**Adjusting the pressure to reach a target volume per atom in RbBr (rock salt)**

A value of the pressure is looked for at which the volume per atom of RbBr (rock salt) lies within 0.40 Å³ of 35.57 Å³. The calculations are done in Quantum ESPRESSO with PBEsol. It should be kept in mind that runs are possible at 0, 1.5, 3 and 4.5 GPa and at no other settings.

At 1.5 GPa, the first run gives 36.75 Å³.

So far the result is too high. It is known that pressure lowers the volume per atom. Accordingly, 3 GPa is tried next, and 34.56 Å³ is obtained.

No available setting gives a result within the tolerance. The target, 35.57 Å³, falls between the results of 1.5 GPa and 3 GPa, which are adjacent settings. Of these, 3 GPa comes closest, with 34.56 Å³. If a straight line is drawn between the two results, it meets the target at roughly 2.3 GPa.